Among 11 sulfur-doped crystals, we look for one with a substitution energy of −0.46 eV ± 0.10 eV. Candidates are calculated one by one with MACE-MPA-0 in MACE. Known distances to the site's neighbours of the candidates, from earlier calculations:

| candidate | crystal structure | defect | mean distance to neighbours (Å) |
|---|---|---|---|
| Ta2NbN3 | P-6m2 | S-doped, cell of 24 atoms | 2.356 |
| InCuO2 | R-3m | S-doped, cell of 28 atoms | 2.048 |
| Al5AsP4 | R3m | S-doped, cell of 30 atoms | 2.473 |
| InBSbN | R3m | S-doped, cell of 28 atoms | 1.937 |
| Ca4Te3Se | Pm-3m | S-doped, cell of 32 atoms | 3.076 |
| Zr3HfN4 | Pm-3m | S-doped, cell of 64 atoms | 2.463 |
| AlGa3O6 | Cm | S-doped, cell of 30 atoms | 2.177 |
| AlGaIn4As2P4 | C222 | S-doped, cell of 24 atoms | 2.653 |
| Nb6As5P | C2 | S-doped, cell of 36 atoms | 2.577 |
| Si2N2O | Cmc2_1 | S-doped, cell of 30 atoms | 2.155 |
| LiBr | I4/mmm | S-doped, +2% biaxial strain in the (001) plane, cell of 32 atoms | 2.413 |

The choice uses a trend from earlier results for sulfur-doped crystals: where the distance to the site's neighbours is larger, the substitution energy is mostly lower.

For S-doped InBSbN, the first candidate, the substitution energy is −0.11 eV.

Too high, so next a crystal with a larger distance to the site's neighbours: S-doped InCuO2, at 2.048 Å. It gives 2.37 eV.

Here the rule of thumb fails: S-doped InCuO2 moved the result away from the target. Distance to the site's neighbours is not the whole story. The search goes on. Since the value is too high, the next candidate has a larger distance to the site's neighbours: S-doped Nb6As5P, with 2.577 Å. Result: −0.12 eV.

By a straight line through the last two points, the target lies near a distance to the site's neighbours of 2.649 Å. S-doped AlGaIn4As2P4, with 2.653 Å, comes closest and gives −0.48 eV.

That is the crystal we were looking for, found after four runs.